Which of 14 crystals of space group P-6m2 reaches a maximum zone-centre phonon frequency without LO shift of 488 cm⁻¹ within 20 cm⁻¹? We answer this by calculating each candidate in turn with r2SCAN+rVV10 in VASP.

Each candidate already has a calculated mean nearest-neighbour distance, shown in the table.

```
candidate  mean nearest-neighbour distance (Å)
GaN                                      1.850
WMoSe4                                   2.530
AlBPN                                    1.819
InBPN                                    1.967
BAs                                      1.944
InTe                                     2.816
WMoS4                                    2.406
TaSnS4                                   2.534
GePbC2                                   2.025
InS                                      2.522
Ga2TeS                                   2.460
WSnS4                                    2.495
Al2SeS                                   2.377
NbW3Se8                                  2.550
```

Earlier results for crystals of space group P-6m2 show that those with a larger mean nearest-neighbour distance mostly have a lower maximum zone-centre phonon frequency without LO shift. This guides the choice of candidates. GaN comes first and gives 737 cm⁻¹. Since the value lies above the target, we choose a larger mean nearest-neighbour distance and calculate GePbC2 (2.025 Å), which gives 788 cm⁻¹. GePbC2 breaks the rule of thumb, since its result moves away from the target. Other factors besides the mean nearest-neighbour distance matter, so the search continues. Since the value lies above the target, we choose a larger mean nearest-neighbour distance and calculate Al2SeS (2.377 Å), which gives 485 cm⁻¹. The search therefore ends with this crystal after three runs.